A hunt through crystals of space group Pmmm for a given mean nearest-neighbour distance

Which of 10 crystals of space group Pmmm has a mean nearest-neighbour distance of 2.35 Å, within 0.03 Å? We calculate the mean nearest-neighbour distance for one candidate at a time, with SevenNet-0 in SevenNet. The mean atomic mass of every candidate is already known. The table lists it.

```
candidate      mean atomic mass (u)
ZrHfSiSnO8                     45.4
MnNiPtRu                      102.4
FeCoAuPd                      104.5
Ge4TeSeS2                      70.2
CdPb3S4                       107.8
MnFeCo5Pt                      75.1
ScHfGa4                        83.7
GeSn3O8                        46.4
ZrHfO4                         55.6
Cs2CdPbBr3Cl3                  93.1
```

The choice follows a trend seen in earlier results for crystals of space group Pmmm. In these crystals, the mean nearest-neighbour distance mostly rises with the mean atomic mass. A higher mean atomic mass usually means a larger mean nearest-neighbour distance. ZrHfSiSnO8 comes first. It gives 1.97 Å. Too low. Ge4TeSeS2 has a higher mean atomic mass, namely 70.2 u, so it comes next. It gives 2.81 Å. A linear estimate puts the ideal mean atomic mass at about 56.6 u. Among those left, ZrHfO4 is nearest with 55.6 u. It gives 2.11 Å. The search ends here without a match. Going by the results so far and the rule behind the search, the wanted crystal should have a mean atomic mass between 55.6 u and 70.2 u. None of the untried candidates falls in that range. The closest result came from ZrHfO4, at 2.11 Å.